Here we search for a minimum direct gap of 4.050 eV, within 0.090 eV, among 8 crystals of two elements. Candidates are calculated one at a time with optB88-vdW in CP2K. The atomic positions and cell shapes were relaxed with PBE+D3(BJ) first. The following table gives the known mean atomic mass for each candidate.

| candidate | structure | mean atomic mass (u) |
|---|---|---|
| AuBr | P4_2/ncm | 138 |
| HfCl4 | P2/c | 64 |
| GaSe | P-6m2 | 74 |
| SnCl4 | P2/c | 52 |
| GaSe | P6_3mc | 74 |
| Nb2O5 | P2_1/m | 38 |
| WS2 | P6_3/mmc | 83 |
| AuBr | I4_1/amd | 138 |

Among crystals of two elements, earlier results show the minimum direct gap mostly falling as the mean atomic mass rises: a higher mean atomic mass usually means a smaller minimum direct gap. This guides the search.

Starting with AuBr (I4_1/amd), we get a minimum direct gap of 1.720 eV. Since we are below the target, we move to a lower mean atomic mass and try HfCl4, with a mean atomic mass of 64 u. This gives 3.993 eV. We are within the tolerance now, so the search stops here with this crystal after two runs.